### Biaxial strain in the (0001) plane as a handle on the minimum direct gap of BN (P6_3/mmc)

For BN (P6_3/mmc), the task is to tune the biaxial strain in the (0001) plane until the minimum direct gap is 3.44 eV to within 0.01 eV. The calculations were done with BLYP in SIESTA. The crystal structures were relaxed beforehand with a different method, rev-vdW-DF2. Keep in mind that runs are only possible at -1, 0, +1 and +2 %, so the answer has to be one of those settings.

I started at 0 % and got 3.59 eV. Too high. With only one point it isn't clear which way to move, so I tried +1 % next and got 3.51 eV. A straight-line fit to the last two runs points to about +1.9 %. The nearest setting is +2 %, with a result of 3.43 eV. That sits within the tolerance of the target, so no further runs are needed. Total: three runs.